At what biaxial strain in the (0001) plane does the density of In2AsP (R3m) reach 4.93 g/cm³, within 0.02 g/cm³? We answer this with GFN1-xTB calculations in tblite. We can carry out calculations at -3, -1.5, 0, +1.5 and +3 %, and at no other settings.

We started at 0 %, which gives 5.11 g/cm³.

The current value is too high. As stretching a crystal usually lowers its density, +1.5 % is the sensible next step, and it gives 5.03 g/cm³.

A straight line through the last two runs reaches the target at about +3.4 %. The nearest available setting is +3 %, which gives 4.94 g/cm³.

This is close enough to 4.93 g/cm³, and the search ends after three runs.